The task is to find, among 12 tin-doped crystals that contain antimony, a crystal with a substitution energy of 0.43 eV, to within 0.04 eV, calculating one candidate at a time with PET-OMat-S in UPET.

Earlier calculations provide the change in volume per atom for all of the candidates, collected in this table:

| candidate | crystal structure | defect | change in volume (%) |
|---|---|---|---|
| Al5Ga2Sb2As5 | R3m | Sn-doped, cell of 42 atoms | 1.3 |
| In3SbP2 | P3m1 | Sn-doped, cell of 24 atoms | -0.3 |
| PtSb2 | Pa-3 | Sn-doped, cell of 24 atoms | 0.0 |
| InAuSb2 | R3m | Sn-doped, cell of 28 atoms | 0.2 |
| Al5InSb6 | Pm | Sn-doped, cell of 24 atoms | 0.2 |
| Al3Sb2As | P3m1 | Sn-doped, cell of 24 atoms | 2.0 |
| FeSb3 | Im-3 | Sn-doped, cell of 32 atoms | 0.3 |
| ZnSb | Pbca | Sn-doped, cell of 32 atoms | 0.1 |
| TiSb2 | I4/mcm | Sn-doped, cell of 24 atoms | 0.1 |
| Al3In3SbAs3P2 | P31m | Sn-doped, cell of 36 atoms | 1.6 |
| Al3Sb2P | Imm2 | Sn-doped, cell of 30 atoms | 1.7 |
| InSb | Cmcm | Sn-doped, cell of 24 atoms | -0.4 |

Earlier results for tin-doped crystals that contain antimony show that a larger change in volume per atom mostly goes with a higher substitution energy, and we use that to pick the next candidate.

Beginning with Sn-doped PtSb2, we get a substitution energy of 0.16 eV. Since that is too low, Sn-doped FeSb3, with a larger change in volume per atom of 0.3 %, is next. Result: 0.44 eV. So the search stops here, since this crystal is the one we were after, found after two runs.